Search among crystals that contain gallium by minimum direct gap

Calculations with LDA in Quantum ESPRESSO, done for one candidate at a time, are used to find which of 12 crystals that contain gallium has a minimum direct gap of 4.44 eV, within 0.09 eV. Structural relaxation preceded the calculations and was done with PBE. Already available for all candidates is the mean atomic mass, listed here.

```json
[
  {"candidate": "Ga2SiGeO7", "structure": "Cm", "mean atomic mass (u)": 32.01},
  {"candidate": "YGa5N6", "structure": "C2/m", "mean atomic mass (u)": 43.46},
  {"candidate": "GaInN2", "structure": "I-42d", "mean atomic mass (u)": 53.14},
  {"candidate": "Al2GaInN4", "structure": "P3m1", "mean atomic mass (u)": 36.82},
  {"candidate": "GaN", "structure": "wurtzite", "mean atomic mass (u)": 41.87},
  {"candidate": "AlGa2As2P", "structure": "I-4m2", "mean atomic mass (u)": 57.87},
  {"candidate": "Al2GaP2N", "structure": "I-4m2", "mean atomic mass (u)": 33.27},
  {"candidate": "ScGa3O6", "structure": "P-3m1", "mean atomic mass (u)": 35.01},
  {"candidate": "GaAlAs2", "structure": "P3m1", "mean atomic mass (u)": 61.64},
  {"candidate": "Ga4As3P", "structure": "P3m1", "mean atomic mass (u)": 66.83},
  {"candidate": "GaPO4", "structure": "P3_121", "mean atomic mass (u)": 27.45},
  {"candidate": "Al2Ga3P5", "structure": "I-4m2", "mean atomic mass (u)": 41.80}
]
```

Since earlier results for crystals that contain gallium show a smaller minimum direct gap mostly where the mean atomic mass is higher, the candidates are chosen with this in mind.

For YGa5N6, the first candidate, the result is 1.17 eV.

With the value below the target, GaPO4 is tried next for its lower mean atomic mass of 27.45 u. The result is 4.39 eV.

That is close enough to 4.44 eV, so the search stops after two runs.